The question was which of these 13 crystals that contain sulfur reaches a minimum direct gap of 2.200 eV, give or take 0.100 eV. I worked through them one by one with HSE06+D3 in VASP 6.6.1. The table below lists the mean nearest-neighbour distance of each candidate, which I took from earlier calculations.

| candidate | mean nearest-neighbour distance (Å) |
|---|---|
| As2Te2S (R-3m) | 2.73 |
| H2C8SNF3 (P-1) | 1.30 |
| Sb2S3 (P-3m1) | 2.69 |
| WMoS4 (Cm) | 2.38 |
| CS2 (Pbcn) | 1.54 |
| InS (R-3m) | 2.52 |
| W2TeSe2S (P3m1) | 2.51 |
| AsH2C8SF3 (P-1) | 1.34 |
| ZrS3 (P2_1/m) | 2.32 |
| CS2 (P4_2/mnm) | 1.54 |
| H2C5S2N2 (P2_1/c) | 1.30 |
| P2Te2S (R-3m) | 2.61 |
| H4CSN2 (Pnma) | 1.14 |

From what we already know about crystals that contain sulfur, a smaller minimum direct gap usually comes with a larger mean nearest-neighbour distance. That guided the next pick.

The first crystal I calculated was H4CSN2, which gave 4.669 eV.

Too high. Next I took WMoS4, whose mean nearest-neighbour distance is larger (2.38 Å), and got 2.223 eV.

The calculation for WMoS4 gives 2.223 eV, which meets the target. That was after two runs.